**Share of Sc replaced by Al as a control on the volume per atom of ScN (rock salt)**

Using RPBE in VASP 6.6.1, we look for the share of Sc replaced by Al that brings the volume per atom of ScN (rock salt) to 9.46 Å³, within 0.20 Å³. Runs are available at 0, 25, 50, 75 and 100 % and at no other setting, so the answer must be one of these.

We start with 50 % and obtain 10.40 Å³.

That is too high, and one run does not show which way to go, so we try 100 %. It gives 8.56 Å³.

We fit a straight line to the last two runs and read off about 76 %. The run at 75 %, nearest to that, gives 9.55 Å³.

The result matches 9.46 Å³ within the tolerance, which ends the search.